Goal: the share of In replaced by Ga where InSe (R3m)'s maximum zone-centre vibration frequency comes to 301.50 cm⁻¹, within 4.00 cm⁻¹. Calculations are done with PBE+D3(BJ) in VASP. Runs are possible only at 0, 25, 50, 75 and 100 %.

At 25 %, the first run gives 253.59 cm⁻¹. This is below the target. With only one run, the direction is unclear. So we also run at 75 %. The result is 289.18 cm⁻¹.

The last two runs give a straight line. It reaches the target at about 92 %. We run at 100 %, the nearest setting, and get 302.38 cm⁻¹. This meets the target 301.50 cm⁻¹. No further runs are needed.

Here are all the runs, in the order in which they were made.

| share replaced (%) | max. vibration at Γ (cm⁻¹) |
|---|---|
| 25 | 253.59 |
| 75 | 289.18 |
| 100 | 302.38 |